Target: a band gap of 0.94 eV (within 0.04 eV) among 8 crystals that contain lead. Candidates are calculated one at a time with rev-vdW-DF2 using VASP 6.6.1. Known formation energy of the candidates, from earlier calculations:

```
candidate          formation energy (eV/atom)
SnPb3O4 (I4mm)                        -1.3062
Pb2O3 (Cmcm)                          -1.1272
CdPbSeS (Amm2)                        -0.3977
CuPbH12N2O6 (P-1)                     -0.7561
GePb5C4 (P3m1)                         1.2979
WPbSeS3 (P3m1)                        -0.1837
HgPb2I6 (P3m1)                        -0.7900
SiGePbC (P3m1)                         0.7526
```

Within crystals that contain lead, earlier data link a higher formation energy with a smaller band gap in most cases. This guides the choice, and the rule is not applied beyond crystals that contain lead.

Starting with CuPbH12N2O6, the calculated band gap is 0.63 eV. The next candidate, SnPb3O4, has a lower formation energy of -1.3062 eV/atom and gives 0.93 eV. The search stops here, since this crystal meets the target. Total: two runs.